Biaxial strain in the (001) plane required for a given density of Ti3Al2Ni3 (Pm)

The aim is to find the biaxial strain in the (001) plane at which the density of Ti3Al2Ni3 (Pm) reaches 5.89 g/cm³, within 0.01 g/cm³. This is determined with PBEsol calculations in the unnamed plane-wave code. Runs are available at -1, 0, +1 and +2 % and at no intermediate or further settings.

Starting at 0 %, the calculated value is 5.84 g/cm³.

It is known that stretching a crystal usually lowers its density. With the current value too low, this points to -1 % as the next setting. The run gave 5.89 g/cm³. This is sufficiently close to the target of 5.89 g/cm³, so the search ends after two runs.